This report covers a search for the biaxial strain in the (010) plane that gives ScAl2GaN4 (Pm) a minimum direct gap of 3.2 eV within 0.1 eV, based on r2SCAN calculations in the unnamed plane-wave code. Only 0, +1.5, +3 and +4.5 % are available as settings for the runs.

At 0 %, the first calculation yields 3.9 eV.

With +3 %, the next run gives 3.5 eV. This follows from the first run, which used the outermost setting and returned a value that was too high, so only one side of the range was left to search.

Fitting a straight line to the last two results puts the target near +5.2 %. A run at +4.5 %, the nearest available setting, yields 3.2 eV.

The search ends here, since the result is close enough to the target. Total: three runs.

Below is the complete list of runs, in the order in which they were performed.

| strain (%) | minimum direct gap (eV) |
|---|---|
| 0 | 3.9 |
| 3 | 3.5 |
| 4.5 | 3.2 |